# Search among crystals that contain antimony for a given effective electron mass

The question is which of 8 crystals that contain antimony has an effective electron mass of 0.20 mₑ, within 0.01 mₑ. The effective electron mass is calculated for one candidate at a time with r2SCAN+D4 in VASP 6.6.1. Relaxation of the crystal structures had been done beforehand with r2SCAN+D3(BJ). From earlier calculations, the minimum direct gaps of the candidates are as follows.

```
candidate   structure  minimum direct gap (eV)
Sb2TeSeS          R3m                      0.8
Bi3SbTe4S2         Cm                      0.6
BiSb3Te5Se         Cm                      0.3
Sb2O3           Fd-3m                      3.6
Bi3SbTe6           Cm                      0.6
InSbS            C2/m                      1.6
BiSbTe3          P2/m                      0.5
BiSbTeSe2         R3m                      0.8
```

The choice draws on earlier results for crystals that contain antimony: those with a larger minimum direct gap mostly show a larger effective electron mass. First in line is BiSbTe3, whose effective electron mass is 0.12 mₑ. Too low. Next comes Sb2TeSeS, whose minimum direct gap is larger, at 0.8 eV, and its result is 0.14 mₑ. Linear estimation from the last two results suggests a minimum direct gap of about 1.7 eV. With 1.6 eV, InSbS is the nearest candidate left. It yields 0.20 mₑ. Thus the crystal being looked for is found after three runs.